This section reports on a search among 13 crystals that contain tantalum for one with a formation energy of -2.883 eV/atom, with a tolerance of 0.060 eV/atom. Each candidate is calculated in turn with r2SCAN in GPAW.

Earlier calculations provide the mean nearest-neighbour distance for every candidate, as set out in the following table.

| candidate | mean nearest-neighbour distance (Å) |
|---|---|
| TaNb3N4 (C2) | 2.21 |
| ZrTaNb2N4 (P-6m2) | 2.21 |
| TaNb (P4/nmm) | 2.86 |
| HfTaC2 (P4/mmm) | 2.27 |
| Ti3Ta2Cu5 (P3m1) | 2.65 |
| Ta2NbVC4 (Pmm2) | 2.18 |
| TaVRu2 (P4/mmm) | 2.62 |
| KTaS3 (R3m) | 2.50 |
| ScTa2InO8 (Cm) | 1.95 |
| TaAl2W3Mo2 (C2) | 2.57 |
| Ta2Nb4C3 (P-3m1) | 2.19 |
| TaCo2Ir (P4/mmm) | 2.63 |
| Ta5NbN6 (Cm) | 2.08 |

The choice among the candidates draws on earlier results for crystals that contain tantalum, in which those with a larger mean nearest-neighbour distance mostly also have a higher formation energy.

The search started from ZrTaNb2N4, for which the calculated formation energy is -1.429 eV/atom. Because the result is too high, a candidate with a smaller mean nearest-neighbour distance followed, namely ScTa2InO8 with 1.95 Å. The calculated value is -2.896 eV/atom. This crystal is therefore the one sought, and the search is concluded after two runs.